Using SCAN in VASP 6.6.1, the maximum zone-centre phonon frequency without LO shift is calculated candidate by candidate until one of the 9 crystals that contain cadmium comes within 9 cm⁻¹ of 148 cm⁻¹. From earlier calculations, the candidates have the following values of the volume per atom.

\begin{tabular}{lr}
\hline
candidate & volume per atom (Å³) \\
\hline
CdO (zinc blende) & 16.391 \\
MgCdTeS (P3m1) & 28.879 \\
SrCd (CsCl type) & 32.285 \\
CdAu3 (Cu3Au type) & 17.625 \\
CdTe (wurtzite) & 34.893 \\
CdTe (zinc blende) & 34.723 \\
BaCd (CsCl type) & 37.286 \\
CdS (wurtzite) & 25.246 \\
CdS (zinc blende) & 25.147 \\
\hline
\end{tabular}

Among crystals that contain cadmium, a larger volume per atom has mostly gone with a lower maximum zone-centre phonon frequency without LO shift in earlier results, and the search uses this as a guide.

1. For MgCdTeS, the first candidate, the result is 360 cm⁻¹.
2. The result exceeds the target. Moving to a larger volume per atom, the next candidate is BaCd (37.286 Å³), which gives 99 cm⁻¹.
3. Drawing a straight line through the last two points, the target lies near a volume per atom of 35.708 Å³. The closest candidate left is CdTe (wurtzite), at 34.893 Å³, with a result of 140 cm⁻¹.

That makes it the crystal sought, and the search stops after three runs.